Which biaxial strain in the (001) plane gives CoOsSb4 (P2/m) the density we want?

At which biaxial strain in the (001) plane does the density of CoOsSb4 (P2/m) reach 9.56 g/cm³, to within 0.02 g/cm³? Calculations with SevenNet-l3i5 in SevenNet can answer that. Not every setting is open to calculation. Runs can be carried out at -1, 0, +1 and +2 % only.

Starting at -1 %, the calculation gives 9.75 g/cm³. It is well established that stretching a crystal usually lowers its density. Given that the current value is too high, +1 % is the natural next choice, and it yields 9.55 g/cm³. This lands close enough to the target of 9.56 g/cm³, and the search stops there.